**Finding the biaxial strain in the (11-20) plane that gives ScGaN2 (P3m1) the wanted strain normal to the plane**

Using PET-OMAD-S in UPET, I search for the biaxial strain in the (11-20) plane at which the strain normal to the plane of ScGaN2 (P3m1) equals 2.14 %, within 0.20 %. For this question, I am limited to -2, -1, +1 and +2 %.

At -1 % the calculation gives 0.99 %. My result is too low at this point. Since a crystal that is stretched in a plane usually gets thinner across it, the next setting should be -2 %. It gives 2.08 %. That meets the tolerance, and the search is complete.